## Adjusting share of Ca replaced by Sn to reach a chosen mean nearest-neighbour distance in Ca2Ta2O7 (Fd-3m)

Question: at which share of Ca replaced by Sn does the mean nearest-neighbour distance of Ca2Ta2O7 (Fd-3m) reach 2.059 Å, within 0.001 Å? Calculations with PBEsol in VASP are used to find out. Calculations are limited to 0, 25, 50, 75 and 100 %.

Run 1, at 100 %, yields 2.075 Å. First run used the outermost setting, and the value was too high. That leaves settings on one side only. Next: 75 %, which gives 2.064 Å. The step helped but fell short. Next is 25 %, with 2.055 Å. Straight-line estimate: 47 %. The run at 50 %, nearest to it, yields 2.059 Å. This meets the target of 2.059 Å. Search ends.